**The biaxial strain in its plane at which ZrSnN2Cl2 (single layer) reaches a chosen ionisation energy**

I looked for the biaxial strain in its plane at which ZrSnN2Cl2 (single layer) has an ionisation energy of 7.072 eV, allowing 0.009 eV either way, using PBEsol in VASP. The calculations can only be carried out at -2, -1, 0, +1 and +2 %, so the answer is limited to these settings.

The calculation at +1 %, the first of the series, gave 7.045 eV. The result is too low, but a single run cannot indicate the direction. A second run at −1 % gave 6.962 eV. The last two runs, joined by a straight line, suggest about +1.7 %. At +2 %, the nearest setting available, the result was 7.073 eV. As this is within the tolerance, no further runs were needed. The search took three runs in total.